### On the pressure required for a given lattice parameter c of ReMoS4 (P-6m2)

The task is to find the pressure at which the lattice parameter c of ReMoS4 (P-6m2) reaches 11.579 Å, within 0.020 Å. This is answered by calculations with PBE+D3(BJ) in VASP. A run may be performed at each of the settings 0, 2, 4 and 6 GPa, but at no other setting.

At 0 GPa, the first calculation yields 11.946 Å.

With the value too high, the choice of the next setting follows from physics: pressure usually shortens the lattice parameters. The run at 4 GPa gives 11.568 Å.

The result agrees with the target of 11.579 Å within the tolerance, so the search is complete after two runs.